Which of the crystals that contain lanthanum has the wanted band gap

Calculations with TASK, run in GPAW 26.7.0, are used here to find which of 13 crystals that contain lanthanum has a band gap of 4.23 eV, within a tolerance of 0.20 eV, testing one candidate at a time. The crystal structures used here had been relaxed beforehand with a different method, r2SCAN.

We already know the mean atomic mass of all candidates. The table lists it.

| candidate | structure | mean atomic mass (u) |
|---|---|---|
| LaLuAl2O6 | P4/mmm | 46 |
| CsLaS2 | R-3m | 84 |
| LaAl2BiO6 | P4/mmm | 50 |
| LaLuMgO4 | I4mm | 57 |
| NaLi2LaP2 | P-3m1 | 40 |
| NaLi2LaSb2 | P-3m1 | 70 |
| LaYAl2O6 | P4/mmm | 38 |
| LaScAl2O6 | P-3m1 | 33 |
| NaLi2LaBi2 | P-3m1 | 99 |
| LaLuAl2O6 | P-3m1 | 46 |
| LaYAl2O6 | R32 | 38 |
| LaNbSi2O8 | I-4m2 | 35 |
| LaYAl2O6 | P-3m1 | 38 |

Among crystals that contain lanthanum, a higher mean atomic mass has mostly gone together with a smaller band gap in earlier results, and the search makes use of this.

Starting with LaYAl2O6 (P-3m1), we find a band gap of 5.63 eV. Too high, so we move to a higher mean atomic mass. The choice is LaAl2BiO6, whose mean atomic mass is 50 u, and its result is 4.21 eV. With this, the target of 4.23 eV is met within the tolerance, and the search among the crystals is over.